Finding a target electron affinity among films that contain lead

Among 11 films that contain lead, I searched for one with an electron affinity within 0.050 eV of 2.683 eV, calculating the candidates one at a time with HSE06@PBE in GPAW 26.7.0. I had relaxed the crystal structures with PBEsol before these calculations.

The table below lists the band gap of each candidate, taken from earlier calculations.

| candidate | crystal structure | film | band gap (eV) |
|---|---|---|---|
| Pb5TeSe4(100) | C2/m | 6.3 Å | 1.033 |
| PbBrF(100) | P4/nmm | 8.3 Å | 4.302 |
| ZnPbPF(100) | P4/nmm | 4.0 Å | 2.244 |
| PbF2(010) | Pnma | 3.9 Å | 5.888 |
| GePbSeS(110) | Pmn2_1 | 7.6 Å | 1.050 |
| Pb5TeS4(110) | I4/m | 6.7 Å | 1.298 |
| CdPbO2(010) | P2_1/m | 4.0 Å | 3.432 |
| SnPb3Te2Se2(100) | C2/m | 14.4 Å | 0.616 |
| PbCO3(010) | Pnma | 5.2 Å | 5.496 |
| Pb2TeS(010) | C2/m | 17.6 Å | 1.176 |
| PbSO3(010) | P2_1/m | 10.6 Å | 4.237 |

I relied on a trend seen in earlier results for films that contain lead: where the band gap is larger, the electron affinity mostly falls.

1. A first run for CdPbO2(010) gives 2.542 eV.
2. The result lies below the target, so the next candidate was ZnPbPF(100), with a smaller band gap of 2.244 eV. Its result is 2.720 eV.

This crystal meets the target of 2.683 eV, and I ended the search here.